# Searching crystals that contain magnesium for a target Young's modulus

Target: a Young's modulus of 42 GPa, within 2 GPa, among 10 crystals that contain magnesium. Candidates were calculated one by one with PET-OMat-S+D3(BJ) in UPET 0.3.1. Earlier calculations give the mean nearest-neighbour distance of each candidate:

```
candidate       structure  mean nearest-neighbour distance (Å)
Mg2PbIBr5              Pm                                 2.82
Y2MgS4             spinel                                 2.54
Mg5TeSeS3            Imm2                                 2.50
MgCdPb2P4             I-4                                 2.55
Mg2BrCl3             P3m1                                 2.54
CsRbMgSe2           P-4m2                                 3.01
Mg6Te2Se3S           P3m1                                 2.57
Mg2SnBr6             C2/m                                 2.72
NaLaMgMoO6          F-43m                                 2.09
Mg3Zn2CdHg2Te8         C2                                 2.70
```

The choice is guided by earlier results for crystals that contain magnesium: in these, a larger mean nearest-neighbour distance usually comes with a lower Young's modulus.

We began with Mg6Te2Se3S, which gives 33 GPa. That is too low, so next is a crystal with a smaller mean nearest-neighbour distance: Mg5TeSeS3, at 2.50 Å. It gives 42 GPa. This crystal matches the target of 42 GPa, and the search stops.